Here the task is to find which pressure gives WSeS (P-6m2) a lattice parameter c of 25.0734 Å, within 0.0600 Å, and r2SCAN+rVV10+SOC calculations in the unnamed code do the work. What we have to work with is a fixed set of settings, namely 0, 1.5, 3 and 4.5 GPa.

We start at 0 GPa, which gives 25.6604 Å.

What we have so far is too high. Physics helps here: pressure usually shortens the lattice parameters. Following that, the next setting is 1.5 GPa, and it gives 25.0891 Å.

So we have hit the target of 25.0734 Å within the tolerance, and it took two runs in total.